Which of 13 films with (001) faces that contain palladium had a surface energy of 1.55 J/m², within 0.03 J/m²? To find out, we calculated the surface energy of one candidate at a time, using EAM in LAMMPS. For each candidate, the mean nearest-neighbour distance was available from earlier calculations, and we gathered these values into the table below.

```
candidate      crystal structure    film  mean nearest-neighbour distance (Å)
AuPd2(001)                  Cmcm   7.9 Å                                 2.73
NiPd(001)                   Pmmn  21.6 Å                                 2.56
Ni3Pd2(001)                 C2/m  10.9 Å                                 2.51
Fe2CoPd(001)                Cmcm   4.0 Å                                 2.45
Ni2Pd(001)                  C2/c   8.4 Å                                 2.53
Pd(001)                      fcc   5.8 Å                                 2.69
Au2Pd(001)                  Cmcm   8.2 Å                                 2.76
Pd3Pt2(001)                 Immm  13.9 Å                                 2.69
Au4Pd(001)                  C2/m  12.0 Å                                 2.76
Pd2Pt3(001)                 C2/m   8.7 Å                                 2.71
AuPd(001)                   P2/m   4.6 Å                                 2.70
FeCo2Pd2(001)               C2/m  10.4 Å                                 2.51
NiPd3(001)                  C2/c   8.8 Å                                 2.63
```

Our choice was guided by earlier results for films with (001) faces that contain palladium. In those, a larger mean nearest-neighbour distance had mostly come with a lower surface energy. We started with Au4Pd(001). Its surface energy was 1.14 J/m². Since the value was too low, the next candidate needed a smaller mean nearest-neighbour distance. We took NiPd3(001) (2.63 Å), which gave 1.52 J/m². This crystal met the target of 1.55 J/m² within the tolerance, so we stopped.